**Finding the biaxial strain in the (0001) plane that gives ZrHfSnS6 (P3m1) the wanted volume per atom**

The task here is to find the biaxial strain in the (0001) plane at which ZrHfSnS6 (P3m1) has a volume per atom of 21.3 Å³, allowing 0.1 Å³ either way. The calculations use PBE+D3(BJ) in VASP 6.6.1. I can only run the calculation at the following settings: -2, -1, 0, +1 and +2 %.

A run at 0 % comes first, and it yields 21.9 Å³.
My result is too high at this point. Since stretching a crystal usually gives it more volume, the next setting should be -2 %. It gives 21.3 Å³.
This result lies within the tolerance of the target value, so no further run is needed.